Using PBEsol in the unnamed code, we search for the biaxial strain in the (010) plane that brings the maximum zone-centre phonon frequency without LO shift of ScAlN2 (C2/m) to 700.3 cm⁻¹, accepting any result within 2.0 cm⁻¹. The setup allows runs at -1.6, -0.8, 0, +0.8 and +1.6 % only, and nothing in between.

The search begins at 0 %, with a result of 710.8 cm⁻¹. That is too high, and one run does not tell us which way to go, so we made a second run at -1.6 %. It gives 734.8 cm⁻¹. A linear estimate from the two most recent runs gives about +0.70 %. The nearest available setting is +0.8 %, which yields 699.7 cm⁻¹. That meets the target of 700.3 cm⁻¹ within the tolerance, which ends the search after three runs.